Target: an effective hole mass of 0.501 mₑ, within 0.050 mₑ. Candidates: 9 crystals that contain aluminium. Method: PBE in CP2K, one calculation per candidate. Structure relaxation was done separately, with PBEsol, ahead of the calculations reported here. Earlier calculations already give the band gap of each candidate:

| candidate | band gap (eV) |
|---|---|
| AlGa4InP6 (R3) | 1.313 |
| GaAl3N4 (Cm) | 3.575 |
| AlGaIn2O6 (R-3) | 1.988 |
| Al2In2S5O (C2) | 0.760 |
| YAlN2 (Pm) | 1.001 |
| ScAl5N6 (P3m1) | 3.071 |
| ScAlCu2O4 (P312) | 2.153 |
| AlGa4N5 (R3m) | 2.037 |
| Al2AsP (F-43m) | 1.463 |

For crystals that contain aluminium, earlier data suggest the band gap and the effective hole mass mostly rise together: a larger band gap usually means a larger effective hole mass. This steers the search.

Candidate one is ScAl5N6, and it gives 1.415 mₑ. Above target. Next is ScAlCu2O4, chosen for its smaller band gap (2.153 eV), and it gives 4.029 mₑ. Against the rule of thumb, ScAlCu2O4 took the result further from the target. Clearly band gap is not the whole story, and we continue. Because the value exceeds the target, Al2In2S5O is tried next, since its band gap of 0.760 eV is smaller. It returns 0.512 mₑ. That is a match, which ends the search after three runs.